## Electron affinity among films that contain silver

Our aim was to find a candidate among 11 films that contain silver with an electron affinity within 0.080 eV of 5.222 eV. The calculations were done one crystal at a time in the unnamed plane-wave code with PBEsol. Earlier calculations give us the mean nearest-neighbour distance of each candidate, listed in the following table.

| candidate | crystal structure | film | mean nearest-neighbour distance (Å) |
|---|---|---|---|
| KAgSb2S4(100) | C2 | 13.6 Å | 2.53 |
| KAgTe(100) | P4/nmm | 14.2 Å | 2.97 |
| TaAgS3(110) | Cmcm | 6.5 Å | 2.41 |
| BaAgBi(11-20) | P6_3/mmc | 9.8 Å | 2.99 |
| BeAg2SnSe4(100) | I-4 | 5.9 Å | 2.36 |
| Ag2GeO3(100) | Pmmn | 6.1 Å | 1.87 |
| Ag2SiSe3(100) | Cmc2_1 | 18.0 Å | 2.37 |
| LiAgCl2(10-10) | R-3m | 7.5 Å | 2.42 |
| LiTa2AgTe6(010) | C2/m | 3.7 Å | 2.72 |
| BeAg2SnS4(100) | I-4 | 5.6 Å | 2.20 |
| Al2CuAgTe4(100) | I-42m | 9.1 Å | 2.55 |

To pick candidates, we used a trend from earlier results for films that contain silver. There, a larger mean nearest-neighbour distance mostly comes with a smaller electron affinity.

The first candidate is BaAgBi(11-20), and its electron affinity comes out as 3.203 eV. The value is below the target, so we picked BeAg2SnS4(100), which has a smaller mean nearest-neighbour distance (2.20 Å). Its result is 3.741 eV. That falls short of the target. Moving to a smaller mean nearest-neighbour distance, we tried Ag2GeO3(100) at 1.87 Å, which gives 5.292 eV. So this is the crystal we were looking for.